Goal for Rh5B4 (P6_3/mmc): find the pressure that gives a volume per atom of 10.13 Å³, to within 0.03 Å³. Runs are done in VASP at the r2SCAN level. We can set up runs at 0, 5, 10, 15 and 20 GPa and at no other setting.

Run 1, at 0 GPa, yields 10.78 Å³. Current value too high. As pressure lowers the volume per atom, 5 GPa is the setting to try now. It gives 10.59 Å³. Drawing a straight line through the two latest results points to roughly 17.1 GPa. At 15 GPa, the nearest setting, the value is 10.26 Å³. Straight-line estimate: 18.9 GPa. The run at 20 GPa, nearest to it, yields 10.12 Å³. Close enough to 10.13 Å³. Stopped after four runs.